### Tuning the density of Ga2TeSe2 (P1) by biaxial strain in the (001) plane

Objective: find the biaxial strain in the (001) plane at which the density of Ga2TeSe2 (P1) reaches 5.5 g/cm³ within 0.1 g/cm³. Each run is a PBEsol calculation in GPAW 26.7.0. Runs are available only at the following settings: -2.4, 0, +1.2 and +2.4 %.

The initial calculation at +1.2 % yields 5.2 g/cm³. Because stretching a crystal usually lowers its density, and the value obtained so far is too low, the search moves to -2.4 %. This run gives 5.5 g/cm³. The tolerance is met. No further runs are made.